The question is which biaxial strain in the (001) plane brings the electron mean free path at 300 K of ZrC (rock salt) to 20.64 nm, within 0.20 nm. Each run uses r2SCAN in the unnamed plane-wave code. The search is limited to runs at 0, +0.75, +1.5 and +2.25 %.

A first calculation at +1.5 % yields 18.62 nm. This is below the target. To find the direction, a second run follows at 0 %, giving 21.11 nm. The results at 0 % and +1.5 % bracket the target. At +0.75 %, between them, the result is 19.89 nm. No available setting hits 20.64 nm. The results for the neighbours 0 % and +0.75 % bracket it without either falling within tolerance. The best is 0 % at 21.11 nm. Linear interpolation estimates about +0.29 %.